## Search over biaxial strain in the (100) plane for a set density of MnFeGe4 (I422)

The question is which biaxial strain in the (100) plane brings the density of MnFeGe4 (I422) to 8.23 g/cm³, within 0.03 g/cm³. Calculations with PBEsol in GPAW answer it. The set of possible settings is limited to -2, -1, 0, +1 and +2 %.

First setting: 0 %. Result: 7.95 g/cm³. So far the result is too low. Since stretching a crystal usually lowers its density, the next setting is -2 %. It gave 8.21 g/cm³. The result lies within the tolerance. No further runs are needed.